# Picking one of the crystals of space group Pm by its effective electron mass

The search runs over 13 crystals of space group Pm. The target effective electron mass is 0.294 mₑ, within 0.030 mₑ. One candidate at a time gets a PBE calculation in VASP.

Earlier calculations already give the band gap for each candidate. The table shows them.

\begin{tabular}{lr}
\hline
candidate & band gap (eV) \\
\hline
Li6AsPO8 & 4.5 \\
Zn5Ge3O8 & 1.5 \\
Al3GaIn4N8 & 0.7 \\
Zn3CdTe3S & 0.7 \\
Al12Sb2As9P & 1.2 \\
ScAl2InCd2O8 & 1.6 \\
Mg3Cd5Te8 & 1.1 \\
LaYSc2O6 & 3.3 \\
ScGaSb2Te5Se & 0.5 \\
Ge2SnN4 & 0.9 \\
W2GeSnO10 & 0.8 \\
Al2BAsN4 & 1.3 \\
Cd2SeSO8 & 2.2 \\
\hline
\end{tabular}

Among crystals of space group Pm, earlier results link the two properties. A larger band gap mostly comes with a larger effective electron mass. That guides the next choice.

We calculate Cd2SeSO8 first and get 0.400 mₑ.

The result is too high, so the next band gap should be smaller. ScAl2InCd2O8 has 1.6 eV. It gives 0.301 mₑ.

So ScAl2InCd2O8 is the answer. Its value of 0.301 mₑ lies within the tolerance.